The aim was to find the biaxial strain in the (001) plane at which Co2Ni2Si3Ge (Pm) has a density of 6.705 g/cm³, to within 0.020 g/cm³, using PBE calculations in VASP. Calculations are available only at -3, -1.5, 0, +1.5 and +3 %, so the answer is limited to these settings.

The first run, at 0 %, gives 6.596 g/cm³. Given that stretching a crystal usually lowers its density, a value that is too low points toward −3 %, and the run there gave 6.804 g/cm³. A straight line through the last two runs reaches the target at about −1.6 %. The nearest available setting is −1.5 %, which gives 6.702 g/cm³. The target, 6.705 g/cm³, is thus reached within the tolerance after three runs, and the search ends.